The search covers 11 films with (10-10) faces that contain palladium. The goal is a surface energy of 2.04 J/m² within 0.06 J/m², calculated for each candidate in turn with PBEsol in the unnamed plane-wave code. We start from known values. The next table gives the mean nearest-neighbour distance of each candidate from earlier work.

| candidate | crystal structure | film | mean nearest-neighbour distance (Å) |
|---|---|---|---|
| Pd2Si(10-10) | P-62m | 22.4 Å | 2.433 |
| Pd2Ge(10-10) | P-62m | 11.6 Å | 2.484 |
| NiPd(10-10) | R-3m | 4.6 Å | 2.427 |
| FePd(10-10) | R-3m | 3.9 Å | 2.464 |
| TiPdGe(10-10) | P-62m | 13.2 Å | 2.534 |
| PdPt2Sn6(10-10) | P-3m1 | 7.9 Å | 2.704 |
| Pd2Te3(10-10) | R-3 | 8.1 Å | 2.614 |
| Pd(10-10) | hcp | 7.1 Å | 2.657 |
| Ag2Pd7(10-10) | P-31m | 8.3 Å | 2.677 |
| Pd3PtTe4(10-10) | P-3m1 | 10.8 Å | 2.729 |
| Co2PdSi6(10-10) | P-3m1 | 6.5 Å | 2.280 |

The choice follows a trend from earlier results for films with (10-10) faces that contain palladium. Where the mean nearest-neighbour distance is larger, the surface energy is mostly lower.

You start with TiPdGe(10-10), which gives 1.83 J/m².

Too low, so you choose FePd(10-10), whose mean nearest-neighbour distance is smaller at 2.464 Å. The calculation gives 2.00 J/m².

That matches the target of 2.04 J/m², and the search ends after two runs.